Which of 12 crystals that contain tantalum has a formation energy of −0.57 eV/atom, within a tolerance of 0.02 eV/atom? To answer this, the formation energy of individual candidates is calculated in turn with PET-OMat-S in UPET 0.3.1. Earlier calculations provide the mean nearest-neighbour distance for every candidate. These values are collected below.

| candidate | structure | mean nearest-neighbour distance (Å) |
|---|---|---|
| Zr2TaNbC2N2 | Pc | 2.232 |
| Hf3Ti2Ta3Si8 | Pmm2 | 2.624 |
| TaCu3Se4 | P-43m | 2.464 |
| TaNbAl2 | Heusler | 2.797 |
| Ta2W | I4/mmm | 2.797 |
| TiTaNbSi6 | P2 | 2.571 |
| TiTa8AlC6 | P-6m2 | 2.292 |
| Ta6AlNi | Pm-3 | 2.632 |
| Ta3Nb3C4N2 | C2 | 2.127 |
| Ta2CS | Amm2 | 2.195 |
| TaMoC2 | P4/mmm | 2.212 |
| TiTa2Si6 | C222 | 2.569 |

For crystals that contain tantalum, previous results suggest that the mean nearest-neighbour distance and the formation energy tend to rise together: those with a larger mean nearest-neighbour distance mostly have a higher formation energy. This serves as a guide in the present search.

Starting with TaCu3Se4, the calculated formation energy is −0.52 eV/atom. Since the result exceeds the target, the next candidate is chosen with a smaller mean nearest-neighbour distance. This is TiTa8AlC6, with a mean nearest-neighbour distance of 2.292 Å, and its calculation yields −0.58 eV/atom. As this value is within the tolerance of the target, the search is concluded, and this crystal is the one sought.